For CdTe (zinc blende), we seek the biaxial strain in the (001) plane at which the density equals 5.72 g/cm³ within 0.01 g/cm³, using PBEsol calculations in Quantum ESPRESSO 7.5. For reference, the available settings are 0, +1.2, +2.4 and +3.6 %, and no others.

We begin at 0 %, which gives 5.80 g/cm³. The value so far is too high. Since stretching a crystal usually lowers its density, the next run moves to +2.4 %, which gives 5.72 g/cm³. This lies within the tolerance, so the search ends after two runs.